## Finding the strain along [0001] under uniaxial stress that gives ScInN2 (R-3m) a target density

For ScInN2 (R-3m), find the strain along [0001] under uniaxial stress that gives a density of 6.50 g/cm³, to within 0.01 g/cm³. You compute each setting with PET-MAD-S 1.6 in UPET. For this task, you pick your runs from -3, -1.5, 0, +1.5 and +3 % and from nothing else.

At 0 %, the first calculation yields 6.55 g/cm³.
The current value is too high. From physics we know that stretching a crystal usually lowers its density, so +3 % is the sensible next choice. It yields 6.43 g/cm³.
A straight line through the two latest points meets the target at roughly +1.2 %. At +1.5 %, the nearest setting, the result is 6.49 g/cm³.
This lies within the tolerance, so the search stops.